Task: find the thickness of a film with (11-20) faces at which the band gap of Cd2PI (P3m1) reaches 2.51 eV, within 0.06 eV. Each trial is a revTPSS calculation in VASP 6.6.1. The crystal structures were relaxed beforehand with PBEsol, a different method from the one used for these values. Runs can only be set up at the following settings: 4.3, 6.5, 8.7 and 10.9 Å.

We start at 8.7 Å and obtain 1.53 eV. With the result below the target and only one run done, the direction is unclear. A run at 4.3 Å gives 2.47 eV. This result lies within the tolerance, and the search ends here.